Which of 9 films that contain aluminium has an ionisation energy of 6.588 eV, to within 0.070 eV, is determined by calculating one candidate after another with PBE+D4 in VASP. Prior to these calculations, all structures had been relaxed with PBEsol.

Values of band gap from earlier calculations are given below for all candidates.

```
candidate        crystal structure                     film  band gap (eV)
AlBBiAs(11-20)                 R3m                    7.9 Å           0.45
BaAl2Te4(100)                 I422                    4.2 Å           2.07
SrAl2Si2(11-20)              P-3m1                    8.4 Å           0.43
Al2GaP2N(11-20)               P3m1                    3.6 Å           1.85
AlN(110)                 rock salt                   17.2 Å           1.26
Al2Ga5N7(110)                    –  11 Å, Al at the surface           1.66
CaAl2Si2(11-20)              P-3m1                    8.3 Å           0.39
Al2O3(001)                    C2/m                   10.9 Å           2.83
GaAlAs2(11-20)                P3m1                    4.0 Å           1.90
```

Among films that contain aluminium, earlier results indicate that the ionisation energy is mostly higher where the band gap is larger. This trend was used in selecting candidates.

1. The first candidate is Al2GaP2N(11-20), for which an ionisation energy of 5.637 eV is obtained.
2. A crystal with a larger band gap is required because the result lies below the target. Al2O3(001), with a band gap of 2.83 eV, is calculated next and gives 6.573 eV.

As this value lies within the tolerance of the target, the search among the crystals was concluded with this candidate.